Search among 10 crystals that contain gallium for a transverse speed of sound of 2.196 km/s, within 0.040 km/s. Each candidate is calculated separately with MACE-MPA-0+D3(BJ), using MACE 0.3.16. Earlier calculations give the mean nearest-neighbour distance for each candidate, as listed below.

| candidate | mean nearest-neighbour distance (Å) |
|---|---|
| GaAs (zinc blende) | 2.457 |
| Al2GaInO6 (R3) | 1.911 |
| Al2Ga2InSb5 (R3m) | 2.668 |
| AlGa5Sb6 (C222) | 2.651 |
| GdGa3O6 (Cm) | 1.910 |
| GaInSb2 (R3m) | 2.699 |
| GaIn3As2P2 (Amm2) | 2.504 |
| GaIn4SbAs4 (Imm2) | 2.596 |
| Al2Ga4Sb3P3 (Pmm2) | 2.446 |
| AlGa2InO6 (Cm) | 1.880 |

For crystals that contain gallium, earlier results indicate that the transverse speed of sound is mostly lower where the mean nearest-neighbour distance is larger. The choice of candidates follows this trend.

The first candidate is GaAs. Its transverse speed of sound comes out at 2.643 km/s. Too high. Next is a crystal with a larger mean nearest-neighbour distance, namely Al2Ga2InSb5 (2.668 Å), which gives 2.128 km/s. Fitting a straight line to the last two results gives a mean nearest-neighbour distance of roughly 2.640 Å. Of those left, AlGa5Sb6 (2.651 Å) is nearest, and its value is 2.201 km/s. The tolerance is met, and the search ends with this crystal.